**Search for a target minimum direct gap among crystals of space group C2/m**

The search covers 11 crystals of space group C2/m, with the goal of a minimum direct gap of 2.6 eV to within 0.1 eV. Candidates are calculated one by one with PBE0@PBE as implemented in GPAW. All structures had first been relaxed using PBE+D3(BJ), and these calculations start from the relaxed geometries. The table lists each candidate together with its mean atomic mass, which is already known.

| candidate | mean atomic mass (u) |
|---|---|
| Mg2ZnCl6 | 36.30 |
| Mo2Se3S | 76.81 |
| InSe | 96.90 |
| SnSeS | 76.58 |
| W2SeS3 | 90.47 |
| CdSbSe3 | 94.22 |
| LiBiCl4 | 59.62 |
| MgCdI4 | 107.39 |
| MgCdS10 | 38.11 |
| Mo2SeS3 | 61.18 |
| Mg2SnBr6 | 71.86 |

In earlier results for crystals of space group C2/m, those with a higher mean atomic mass mostly had a smaller minimum direct gap. The search relies on this trend when choosing candidates.

The first calculation is made for CdSbSe3 and yields 2.0 eV. Since the result is below the target, a crystal with a lower mean atomic mass is chosen next. This is W2SeS3, whose mean atomic mass is 90.47 u, and its result is 2.6 eV. Since this result is within the tolerance of the target value, the search among the candidates is complete.